The aim is to find, among 10 carbon interstitials, a crystal whose defect formation energy is 4.0 eV within 0.1 eV. Each candidate is calculated in turn with PET-OMat-S in UPET 0.3.1. From earlier calculations, the maximum shift of a host atom of every candidate is already known.

```
candidate  crystal structure                            defect  max. shift of a host atom (Å)
Ta5NbN6                   Pm  C interstitial, cell of 25 atoms                            2.2
Co                       fcc  C interstitial, cell of 28 atoms                            0.1
LuH2                fluorite  C interstitial, cell of 25 atoms                            0.2
ZrN                rock salt  C interstitial, cell of 33 atoms                            1.4
RhB                NiAs type  C interstitial, cell of 33 atoms                            0.3
MoN                 P6_3/mmc  C interstitial, cell of 33 atoms                            0.9
Ta4Co2N                Fd-3m  C interstitial, cell of 29 atoms                            0.1
TiNb4CN4                C2/m  C interstitial, cell of 31 atoms                            1.3
ScNbSi4               I4/mmm  C interstitial, cell of 25 atoms                            0.6
C                   P6_3/mmc  C interstitial, cell of 49 atoms                            0.7
```

Earlier results for carbon interstitials show that those with a larger maximum shift of a host atom mostly have a higher defect formation energy, and this guides the choice.

Calculated first, the C interstitial in ZrN gives a defect formation energy of 4.2 eV.

That is too high, so a crystal with a smaller maximum shift of a host atom comes next: the C interstitial in MoN, with 0.9 Å. It gives 3.0 eV.

By a straight line through the last two results, the target lies at a maximum shift of a host atom of roughly 1.3 Å. Next is the C interstitial in TiNb4CN4 (1.3 Å), with a result of 3.9 eV.

This crystal is the one that was looked for, so the search ends here.